**Searching among zinc-doped crystals for a crystal with a prescribed substitution energy**

We search 11 zinc-doped crystals for a crystal with a substitution energy of 2.3 eV, accepting deviations up to 0.1 eV. Each candidate is calculated separately with PET-OMat-S+D3(BJ) in UPET. The starting point is the distance to the site's neighbours of the candidates, taken from earlier calculations and given in the following table.

```
candidate,crystal structure,defect,mean distance to neighbours (Å)
AlGa5As6,P3m1,"Zn-doped, cell of 36 atoms",2.4388
AlGaSbAs,Pmm2,"Zn-doped, cell of 32 atoms",2.5364
LiAlO2,P4_12_12,"Zn-doped, cell of 32 atoms",2.0288
Sc2AlGaO6,R3,"Zn-doped, cell of 40 atoms",2.1426
AlGa2InAs4,R3m,"Zn-doped, cell of 48 atoms",2.4648
Al3InO6,R3,"Zn-doped, cell of 40 atoms",2.1771
YAlN2,R-3m,"Zn-doped, cell of 28 atoms",2.3119
InBP2,P-4m2,"Zn-doped, cell of 32 atoms",2.3968
GaInAsP,P3m1,"Zn-doped, cell of 36 atoms",2.3939
GaAgO2,Pna2_1,"Zn-doped, cell of 32 atoms",1.9649
Al2CdTe4,I-4,"Zn-doped, cell of 35 atoms",2.6433
```

Among zinc-doped crystals, a larger distance to the site's neighbours has in earlier results mostly gone together with a lower substitution energy. The search uses this to decide which candidate to try.

As the first candidate we take Zn-doped GaInAsP. Its substitution energy comes out at 0.1 eV. To raise the value toward the target, a crystal with a smaller distance to the site's neighbours is chosen next: Zn-doped Sc2AlGaO6, at 2.1426 Å, which gives 2.3 eV. After two runs, Zn-doped Sc2AlGaO6 is found to meet the target of 2.3 eV, with a value of 2.3 eV.